## Adjusting biaxial strain in the (110) plane to reach a specified band gap in TiNiSi (half-Heusler)

For TiNiSi (half-Heusler), the biaxial strain in the (110) plane is varied until the band gap comes to 0.70 eV, within 0.01 eV. The calculations use r2SCAN in GPAW 26.7.0. The crystal structures had been relaxed beforehand with PBE. Only the settings -3.6, -2.4, -1.2 and 0 % are available for runs.

At 0 %, the result is 0.87 eV. The value from the first run, taken at a range limit, exceeds the target. The search continues on the one open side with -2.4 %, which gives 0.77 eV.

From the last two runs, a linear estimate gives roughly -4.1 %. The closest setting that can be used is -3.6 %. It yields 0.71 eV. This is within the tolerance, and the search ends after three runs.